Mg2AsCl (R3m): volume per atom against biaxial strain in the (0001) plane

Mg2AsCl (R3m): which biaxial strain in the (0001) plane gives a volume per atom of 26.16 Å³, to within 0.02 Å³? Calculations with PBEsol in VASP 6.6.1 should answer this. Possible settings for the runs: -3, -1.5, 0, +1.5 and +3 % only.

The first calculation, at 0 %, comes out at 25.95 Å³.

+3 % next, because the value is too low and stretching a crystal usually gives it more volume. Result: 26.16 Å³. This is close enough to 26.16 Å³, so the search ends here, after two runs.